Goal: which of 10 crystals of four elements has a band gap of 0.9 eV, within 0.1 eV? Band gap calculated one candidate at a time, with PBE in Quantum ESPRESSO.

Known from earlier runs: the formation energy of each candidate. See the table.

\begin{tabular}{lrr}
\hline
candidate & structure & formation energy (eV/atom) \\
\hline
YAlSi2O7 & C2/m & -3.014 \\
NaTi2BiO6 & P4mm & -2.405 \\
Zr2TiSiO8 & Cmm2 & -2.996 \\
MnCoNiRu & Pmmm & 0.072 \\
Mn2Cd2Te3Se & P3m1 & -0.208 \\
NaLiCo2O4 & P2/m & -1.376 \\
LiCrSeS & R3m & -0.912 \\
Hf2TiSnO8 & P2 & -2.903 \\
TiAl2PbO6 & Imm2 & -2.405 \\
TaNbV2O8 & Pmmm & -2.466 \\
\hline
\end{tabular}

For crystals of four elements, a higher formation energy mostly goes with a smaller band gap. That is from earlier results. We use it to pick the next candidate. Mn2Cd2Te3Se first. Result: 0.0 eV. Under target, so lower formation energy next. Candidate LiCrSeS, formation energy -0.912 eV/atom. Result: 0.9 eV. This is the one. We stop here.